Na2TaNbO6 (Pmm2): matching a target density by varying the pressure

We searched for the pressure that gave Na2TaNbO6 (Pmm2) a density of 5.44 g/cm³, within 0.02 g/cm³. The calculations used LAK in VASP. Runs were possible only at 0, 3, 6, 9 and 12 GPa.

The first run was at 0 GPa. It gave 5.38 g/cm³. The current value was too low. The next step followed from the fact that pressure raises the density. We chose 6 GPa. It gave 5.58 g/cm³. From the last two runs, a straight line gave about 1.8 GPa. We took 3 GPa, the closest available. It gave 5.49 g/cm³. We stopped here. The neighbours 0 GPa and 3 GPa gave results on either side of the target of 5.44 g/cm³, but both fell outside the tolerance. The closer was 3 GPa, at 5.49 g/cm³. Interpolating linearly between them gave roughly 1.6 GPa.